For SiGe (Pmma), the strain along [001] under uniaxial stress is changed until the mean nearest-neighbour distance is 2.3863 Å, within 0.0007 Å. All runs are done with Tersoff in LAMMPS 22 Jul 2025. Only the values 0, +1.2, +2.4 and +3.6 % can be sampled in the calculations.

At 0 %, the first run gives 2.3824 Å. The value so far is too low. We know that stretching a crystal usually moves its atoms apart. The next run therefore used +2.4 %. It gave 2.3910 Å. The last two runs, joined by a straight line, point to about +1.1 %. At +1.2 %, the nearest available setting, the result is 2.3867 Å. This result lies close enough to the target of 2.3863 Å. The search stops after three runs.